### BAs (zinc blende): the strain along [111] under uniaxial stress required for a specified minimum direct gap

To locate the strain along [111] under uniaxial stress giving a minimum direct gap of 3.386 eV (within 0.040 eV) for BAs (zinc blende), a series of HSE06@PBE calculations was run in GPAW. All crystal structures had been relaxed with PBEsol before these calculations. The grid of settings comprised 0, +1.2, +2.4 and +3.6 % only.

The initial setting was 0 %, giving 4.098 eV. Since the result from the extreme setting used first was too high, all remaining candidates lay on one side of it. The run with +2.4 % followed and yielded 3.638 eV. From the last two points, a linear estimate put the target at roughly +3.7 %. The closest setting, +3.6 %, was used next and gave 3.369 eV. The value was within the tolerance, and the search was complete after three runs.

The table below lists the complete set of runs, ordered as they were carried out.

| strain (%) | minimum direct gap (eV) |
|---|---|
| 0 | 4.098 |
| 2.4 | 3.638 |
| 3.6 | 3.369 |